The question here is which pressure brings the density of SiS2 (Ibam) to 3.10 g/cm³, with a tolerance of 0.10 g/cm³. The runs were done with PBE in the unnamed plane-wave code. Runs are possible only at the following settings: 0, 0.3, 0.7, 1.5, 1.8, 3, 4.2, 5, 7.5, 9, 10, 18, 30, 45 and 60 GPa.

We start at 10 GPa and obtain 2.72 g/cm³.

The value so far is too low. Since pressure raises the density, the next run uses 18 GPa, which gives 3.04 g/cm³.

That is within the tolerance, which ends the search after two runs.